Finding the biaxial strain in the (110) plane at which Zr2SiGeO8 (I-4m2) has the desired maximum zone-centre phonon frequency without LO shift

At what biaxial strain in the (110) plane does the maximum zone-centre phonon frequency without LO shift of Zr2SiGeO8 (I-4m2) reach 927.2 cm⁻¹, within 2.0 cm⁻¹? This is determined by calculations with PBEsol in the unnamed code. The available settings are limited to -1, 0, +1 and +2 %, and no runs can be made at other values.

The initial run at 0 % gives a value of 956.7 cm⁻¹.

This is too high. One run does not show which direction to take, so a second run is made at +2 %. It gives 927.1 cm⁻¹. This is within the tolerance, and the search ends here.